Search for a target density of states near the Fermi level among crystals of space group Fm-3m

We search 11 crystals of space group Fm-3m for a density of states near the Fermi level of 0.40 states/eV per atom, allowing a tolerance of 0.02 states/eV per atom. Each candidate is treated individually with FLEUR MaX-R8.1 at the PBE level. Structural relaxation preceded the present calculations and was carried out with PBEsol.

Known values of mean atomic mass for the candidates are given below.

| candidate | mean atomic mass (u) |
|---|---|
| TiZn3 | 61.00 |
| ScPb2PS6 | 68.27 |
| CuPt7 | 178.64 |
| Ba2CdOsC6 | 64.94 |
| Sr2TiReO6 | 50.53 |
| LaMg3 | 52.96 |
| LaYTi2Se6 | 79.74 |
| SrRu2PbO6 | 59.30 |
| LaYTi2O6 | 41.95 |
| Li3Cd | 33.31 |
| MnFePd6 | 93.66 |

Within crystals of space group Fm-3m, a higher mean atomic mass has mostly been found together with a higher density of states near the Fermi level in previous results, and this observation informs which candidate is examined next. We begin with TiZn3, for which the density of states near the Fermi level comes out as 0.47 states/eV per atom. The result being too high, the search proceeds to Sr2TiReO6, whose mean atomic mass of 50.53 u is lower. It returns 0.41 states/eV per atom. With this result, the desired crystal has been found after two runs in total.